The task is to find the biaxial strain in the (001) plane that brings the strain normal to the plane of Ta5NbC6 (Pmmm) to 1.90 %. A deviation of up to 0.20 % is accepted. We use PBE in VASP. Only the settings -3, -1.5, +1.5 and +3 % are available for runs.

A first run at +1.5 % gives -0.83 %. The current result is too low. Because a crystal that is stretched in a plane usually gets thinner across it, the search turned to -1.5 %, which gave 0.88 %. The last two runs define a straight line. It meets the target near -3.3 %. The nearest setting we can use is -3 %, which gives 1.83 %. The value falls within the tolerance. The search took three runs in all.